Band gap of MgSiO3 (R3c) as a function of strain along [0001] under uniaxial stress, and where it meets the target

Using HSE06@PBE in GPAW 26.7.0, I looked for the strain along [0001] under uniaxial stress that brings the band gap of MgSiO3 (R3c) to 7.12 eV, to within 0.04 eV. Before these calculations, the structures had been relaxed with PBE. I should say that runs are possible at -3, -1.5, 0, +1.5 and +3 % and at nothing in between.

At 0 %, the first calculation gave 7.00 eV. This is below the target, but a single run doesn't show which way to move. A second run at −1.5 % gave 7.11 eV. That meets the target within the tolerance, so there was no need to go further. In all, the search used two runs.